**Selecting by band gap from a set of crystals of three elements**

Calculations with HISS+SOC in the unnamed code, one candidate at a time, are used to find which of 11 crystals of three elements has a band gap of 0.960 eV, within 0.200 eV. Before these calculations, the structures were relaxed with a different method, HSE06.

The mean atomic mass is already known for every candidate, as listed below.

| candidate | mean atomic mass (u) |
|---|---|
| GaAlSb2 (I-42d) | 85.06 |
| Bi2SeO6 (Ccce) | 65.88 |
| BiVO4 (I4_1/amd) | 53.99 |
| CaSnO3 (R-3) | 41.36 |
| GaAlAs2 (I-42d) | 61.64 |
| Ca2PtO4 (Pbam) | 48.46 |
| GaInO3 (P6_3/mmc) | 46.51 |
| ScGaO3 (P6_3/mmc) | 32.54 |
| Lu2GeTe (I-42d) | 137.54 |
| Lu2SnTe (I-42d) | 149.06 |
| BaTiO3 (Amm2) | 46.64 |

Earlier calculations on crystals of three elements show that the band gap mostly decreases as the mean atomic mass increases. This rule, which we apply only to crystals of three elements, guides the choice.

A calculation for GaAlSb2 comes first and yields 1.407 eV.

We are above the target, so we move to Lu2GeTe, with a higher mean atomic mass of 137.54 u. Its result is 1.117 eV.

That matches the target of 0.960 eV, and the search is complete.